**Selection of films that contain tellurium by ionisation energy**

The search seeks, among 9 films that contain tellurium, one with an ionisation energy of 4.65 eV to within 0.02 eV, calculating each candidate in turn with rev-vdW-DF2 in VASP. Structural relaxation preceded the calculations and was done with PBEsol.

Earlier calculations provide the band gap for every candidate, as shown below.

| candidate | crystal structure | film | band gap (eV) |
|---|---|---|---|
| ZnTe(10-10) | wurtzite | 14.8 Å | 1.532 |
| Ge4Sn2Te3Se3(010) | Cm | 18.8 Å | 0.336 |
| Ge3TeSeS(010) | Cm | 7.9 Å | 0.738 |
| PbTe(001) | rock salt | 9.7 Å | 0.742 |
| TeSe5(100) | C2 | 10.5 Å | 0.739 |
| In2TeS(100) | Pmn2_1 | 6.3 Å | 0.191 |
| LiSbTe2(100) | P-42_1m | 14.6 Å | 0.536 |
| Pb2TeS(110) | P4/mmm | 9.4 Å | 0.157 |
| InTlTe2(101) | I4/mcm | 5.4 Å | 0.905 |

Earlier results for films that contain tellurium show that those with a larger band gap mostly have a higher ionisation energy, which guides the choice of candidates.

The first calculation, of Ge3TeSeS(010), yields 5.00 eV.

Too high, so the search turns to a smaller band gap, choosing Ge4Sn2Te3Se3(010) (0.336 eV), which gives 4.65 eV.

This crystal is therefore the one sought, and the search ends.